**Which biaxial strain in the (111) plane brings the in-plane stress of SiC (zinc blende) to a set value?**

We look for the biaxial strain in the (111) plane that brings the in-plane stress of SiC (zinc blende) to -6.50 GPa, with a tolerance of 1.00 GPa. Each run uses r2SCAN in GPAW 26.7.0. For this task, you pick your runs from -2, -1, +1 and +2 % and from nothing else.

You start at -2 % and obtain -13.33 GPa. The current value is too low. From physics we know that more stretching needs more tensile stress, so -1 % is the sensible next choice. It yields -6.36 GPa. This lies within the tolerance, so the search stops.